**How we picked a crystal by its effective hole mass from crystals that contain silicon**

Among 12 crystals that contain silicon, we looked for a crystal whose effective hole mass came to 1.369 mₑ, to within 0.070 mₑ, running WC in GPAW 26.7.0 for one candidate at a time. The structures we used had already been relaxed with PBEsol, a different method from the one used here. From earlier calculations we already had the band gap of each candidate, listed below.

\begin{tabular}{lrr}
\hline
candidate & structure & band gap (eV) \\
\hline
Si2N2O & Cmc2\_1 & 5.0 \\
Li4Ti2SiSnO10 & P-4m2 & 3.3 \\
Si2SnPbO8 & Imm2 & 1.0 \\
Si3Ge5Sn2 & C2 & 0.5 \\
SiGeSn2O8 & Cmmm & 1.4 \\
Si3GeO8 & C2 & 4.9 \\
Si4GeSnN8 & Pm & 2.8 \\
SiGeO4 & P6\_3 & 4.4 \\
Si2As2O & Cmc2\_1 & 1.0 \\
Si2P2O & Cmc2\_1 & 1.2 \\
Mg2SiGeO6 & Cc & 3.3 \\
Si2SnPbS6 & R3 & 1.1 \\
\hline
\end{tabular}

We relied on a trend from earlier results for crystals that contain silicon: a larger band gap mostly came with a larger effective hole mass. The search began with Si2N2O, at 2.322 mₑ. That was too high, so the next crystal had a smaller band gap. It was Li4Ti2SiSnO10, with 3.3 eV, and it gave 1.589 mₑ. Going by a straight line through the two latest results, we wanted a band gap near 2.8 eV. That pointed to Si4GeSnN8, with 2.8 eV, which gave 1.353 mₑ. That matched 1.369 mₑ, which made this the crystal we had been after.